The goal is a lattice parameter a of 3.7900 Å for W2MoTeO12 (Pmmm), give or take 0.0010 Å. The question is what pressure gets there. We use PBEsol calculations in VASP to find out. Runs were possible at a fixed set of settings only. These were 0, 1.5, 3 and 4.5 GPa.

At 0 GPa, the calculation gives 3.7974 Å. The current value is too high. Here the physics helps, since pressure usually shortens the lattice parameters. The next setting is therefore 1.5 GPa. It gives 3.7893 Å. The target is reached, and the search ends after two runs. The runs suggest, by interpolation, that 3.7900 Å itself is reached at about 1.37 GPa.